Using PBE in GPAW, we searched for the biaxial strain in the (001) plane at which the volume per atom of RbCuTe (P4/nmm) came to 30.54 Å³, within 0.02 Å³. We were able to run the calculations at -0.5, 0, +0.5 and +1 % and at no other settings.

I started at 0 %, which gave 30.27 Å³. At this point the value was too low. From physics, stretching a crystal usually gives it more volume. Following this, +0.5 % was run next and gave 30.41 Å³.

The last two runs, joined by a straight line, pointed to about +0.96 %. Since the nearest available setting was +1 %, the run was made there. It gave 30.55 Å³. This met the target of 30.54 Å³ within the tolerance, so the search was complete.